## Finding a crystal with a given minimum direct gap among crystals of space group R3m

Calculations with PBEsol0 in VASP are used to search 10 crystals of space group R3m. The target is a minimum direct gap of 5.301 eV, with a tolerance of 0.200 eV. One candidate is calculated at a time. The crystal structures had been relaxed beforehand with PBE.

Below, the candidates appear with their known mean atomic mass.

```json
[
  {"candidate": "LaCuPCl", "mean atomic mass (u)": 67.22},
  {"candidate": "LaCuNCl", "mean atomic mass (u)": 62.98},
  {"candidate": "KNbO3", "mean atomic mass (u)": 36.00},
  {"candidate": "Sn4PbTe4S", "mean atomic mass (u)": 122.45},
  {"candidate": "BaTiO3", "mean atomic mass (u)": 46.64},
  {"candidate": "ZnPbSeS", "mean atomic mass (u)": 95.90},
  {"candidate": "CdPbSeS", "mean atomic mass (u)": 107.66},
  {"candidate": "GeSn4Te4S", "mean atomic mass (u)": 108.99},
  {"candidate": "ZnCdO2", "mean atomic mass (u)": 52.45},
  {"candidate": "GaInAs2", "mean atomic mass (u)": 83.60}
]
```

For crystals of space group R3m, earlier results indicate that the mean atomic mass and the minimum direct gap tend to move in opposite directions. This informs which candidate to try.

1. The first candidate is Sn4PbTe4S. Its minimum direct gap comes out as 0.872 eV.
2. This is too low. The next candidate should have a lower mean atomic mass. We take BaTiO3, with a mean atomic mass of 46.64 u. It gives 5.185 eV.

With this result the target is met. The search ends here.